Target: a minimum direct gap of 4.703 eV for MgO (rock salt), within 0.020 eV. Setting varied: biaxial strain in the (001) plane. Method: PBEsol in the unnamed code. The data set covers -0.8, 0, +0.8 and +1.6 % and no other settings.

Run 1 is at +0.8 %. The result is 4.502 eV.

The result is below the target. A second run at +1.6 % shows the direction. It gives 4.385 eV.

Drawing a straight line through the last two results puts the target near -0.57 %. The closest setting we can use is -0.8 %. The result is 4.706 eV.

This is within the tolerance. The search ends here.

The following table gives every run in order.

```
strain (%)  minimum direct gap (eV)
0.8                           4.502
1.6                           4.385
-0.8                          4.706
```